This section describes a search among 14 crystals that contain aluminium for a minimum direct gap of 0.77 eV (tolerance 0.10 eV). Candidates were calculated sequentially with SCAN in VASP.

The following table lists, for each candidate, the mean nearest-neighbour distance established in earlier calculations.

| candidate | mean nearest-neighbour distance (Å) |
|---|---|
| AlIn3N4 (P3m1) | 2.048 |
| Al4Sb3As (Amm2) | 2.572 |
| ScAlBi2O6 (R3) | 2.013 |
| GaAl3N4 (P-4m2) | 1.896 |
| Al4InP5 (R3m) | 2.377 |
| AlIn5N6 (P31m) | 2.041 |
| YAlAsP (R3m) | 2.482 |
| AlAuAsI (R3m) | 2.460 |
| Al3GaInP5 (R3m) | 2.377 |
| ScAl2GaN4 (P4/mmm) | 2.036 |
| InAlSb2 (R3m) | 2.707 |
| GaAlN2 (P3m1) | 1.904 |
| Al2SbAs (P-4m2) | 2.533 |
| SrAlSnH (P3m1) | 2.186 |

Earlier results for crystals that contain aluminium show that those with a larger mean nearest-neighbour distance mostly have a smaller minimum direct gap, and this trend was used to guide the choice of candidates. The first candidate is GaAlN2, for which the minimum direct gap comes out at 3.33 eV. Since the result is too high, a candidate with a larger mean nearest-neighbour distance was selected, namely Al2SbAs (2.533 Å), which gives 0.97 eV. The last two results, connected by a straight line, point to a mean nearest-neighbour distance of around 2.586 Å. Of those remaining, Al4Sb3As lies nearest at 2.572 Å and yields 0.77 eV. The search thus ends with this crystal, whose value agrees with the target of 0.77 eV within the tolerance.